The aim is to find which of 12 films that contain oxygen has an electron affinity of 4.5 eV, within 0.1 eV. The electron affinity is calculated for one candidate at a time, with PBE in GPAW 26.7.0. Earlier calculations give the band gap of every candidate. These values are collected in the table below.

```
candidate         crystal structure                   film  band gap (eV)
ZnCdO2(010)                  Pmc2_1                 18.2 Å          0.344
CdSnO3(100)                    C2/m                 17.4 Å          0.772
PbCO3(001)                     Pnma                 17.1 Å          3.239
Sr2TiSnO6(100)                 I4/m                  5.6 Å          2.940
SrBiBrO2(100)                  Cmcm                 11.7 Å          1.550
SnSiO4(010)                    Cmmm                 16.3 Å          1.232
Sn3S2O4(100)                      –  7 Å, S at the surface          0.321
Na2SO4(001)                    Fddd                  6.2 Å          4.602
Mg2ZnCdO4(11-20)               P3m1                  6.7 Å          1.732
Mg2Ti3O8(100)                  C2/m                 14.6 Å          2.617
ZrHfO4(100)                   I-4m2                  8.0 Å          3.925
Y2Si2O7(110)                   C2/m                 16.3 Å          4.212
```

Among films that contain oxygen, a larger band gap mostly goes with a smaller electron affinity, as earlier results show. The search uses this to choose the next candidate.

1. The first candidate, PbCO3(001), gives 2.7 eV.
2. A result that is too low calls for a smaller band gap. The candidate SnSiO4(010) has 1.232 eV. It yields 5.8 eV.
3. A straight line through the last two results puts the target at a band gap of about 2.074 eV. Of the crystals left, Mg2ZnCdO4(11-20) comes nearest (1.732 eV) and gives 4.0 eV.
4. Line through the last two results: band gap ≈ 1.593 eV. Nearest candidate left is SrBiBrO2(100) at 1.550 eV. It gives 4.5 eV.

With this result, the target of 4.5 eV is met within the tolerance. The crystal sought has thus been found.